The shear modulus of crystals of two elements: a search for a target value

We have 11 crystals of two elements. We want one with a shear modulus of 116.5 GPa, give or take 3.0 GPa. Each candidate is calculated in turn, using PET-MAD-S 1.6 in UPET 0.3.1.

We already know the volume per atom of every candidate from earlier calculations. Here they are.

| candidate | volume per atom (Å³) |
|---|---|
| HfO2 (fluorite) | 10.75 |
| Ge7C (P-43m) | 19.67 |
| MgCd3 (Cu3Au type) | 21.14 |
| CaH2 (fluorite) | 13.01 |
| Ta2N (P-31m) | 13.35 |
| W5Se8 (C2/m) | 19.76 |
| CdS2 (Pa-3) | 21.27 |
| InPd2 (P6_3/mmc) | 16.74 |
| Si3Sn (Fmm2) | 24.76 |
| Sc4C3 (R-3m) | 16.12 |
| LaH2 (fluorite) | 15.22 |

Here a rule from crystals of two elements helps. As the volume per atom goes up, the shear modulus mostly goes down in these crystals. We choose accordingly.

We begin with MgCd3. Its calculated shear modulus is 12.6 GPa. With the result below the target, the search moved to HfO2, whose volume per atom is smaller at 10.75 Å³, and obtained 117.1 GPa. That is our crystal. In total we made two runs.